# Finding the biaxial strain in the (001) plane that gives ZrTi3Si4 (Pm) a chosen density

The question is which biaxial strain in the (001) plane brings the density of ZrTi3Si4 (Pm) to 4.802 g/cm³, within 0.005 g/cm³. Calculations with LDA in GPAW 26.7.0 answer it. The available settings are -1, -0.5, 0, +0.5 and +1 %. No others can be run.

Starting at 0 % yields 4.830 g/cm³. The value so far is too high. It is known that stretching a crystal usually lowers its density. This points to +1 %. The run there gave 4.776 g/cm³.

A straight line through the last two results points to roughly +0.52 %. The next run uses +0.5 %, the nearest setting. It yields 4.803 g/cm³. The result lies within the tolerance. No further runs are needed.